# Finding the biaxial strain in the (001) plane that gives W (bcc) the wanted Fermi velocity

This entry searches for the biaxial strain in the (001) plane at which the Fermi velocity of W (bcc) is 8.183 ×10⁵ m/s, allowing 0.020 ×10⁵ m/s. PBE calculations in CP2K supply the values. The calculations can be set up at -2, -1, 0, +1 and +2 %, and at no other settings.

Starting at 0 %, the calculation gives 8.028 ×10⁵ m/s. The result lies below the target, and the direction is not yet known. A run at +1 % gives 7.926 ×10⁵ m/s.

Wrong direction. The run at −1 %, on the other side, gives 8.120 ×10⁵ m/s. A straight line through the last two runs reaches the target at about −1.6 %. The nearest available setting is −2 %, which gives 8.184 ×10⁵ m/s. This lies within the tolerance of the target, so the search ends here.